Question: which of 14 crystals that contain zirconium reaches a formation energy of −0.5160 eV/atom, within 0.1000 eV/atom? I answer it one calculation at a time, with PBEsol in VASP.

Each candidate's mean nearest-neighbour distance, taken from earlier calculations, is shown below.

| candidate | structure | mean nearest-neighbour distance (Å) |
|---|---|---|
| Zr2HfSnO8 | I-42m | 2.040 |
| Zr2HfTiO8 | P-4m2 | 2.026 |
| ZrSi | Pnma | 2.589 |
| ZrHfMo2Si4 | Pmm2 | 2.600 |
| ZrTiNbN3 | P3m1 | 2.171 |
| ZrTi3O8 | P-4m2 | 1.963 |
| ZrTi2Pb3O9 | P4mm | 2.044 |
| ZrHfNb2O8 | I-4 | 2.008 |
| Zr2TaC2N | P3m1 | 2.250 |
| ZrTiS4 | P2_1/m | 2.466 |
| ZrSiGePbO8 | I-4 | 1.796 |
| Zr2TiTaSi4 | Pmmm | 2.623 |
| Ca2ZrO4 | I4/mmm | 2.083 |
| Zr2HfTiNb2N6 | Amm2 | 2.178 |

My choice follows earlier results for crystals that contain zirconium, in which the formation energy is mostly higher where the mean nearest-neighbour distance is larger.

Zr2TaC2N comes first. It gives −1.1349 eV/atom.

Below target. The next choice is ZrTiS4, with a larger mean nearest-neighbour distance of 2.466 Å, giving −1.4095 eV/atom.

Against expectation, ZrTiS4 ends up further from the target. Other things besides the mean nearest-neighbour distance matter. I carry on. Since the result is too low, the next candidate has a larger mean nearest-neighbour distance. This is Zr2TiTaSi4, at 2.623 Å, and it gives −0.5312 eV/atom.

This is the crystal I was looking for.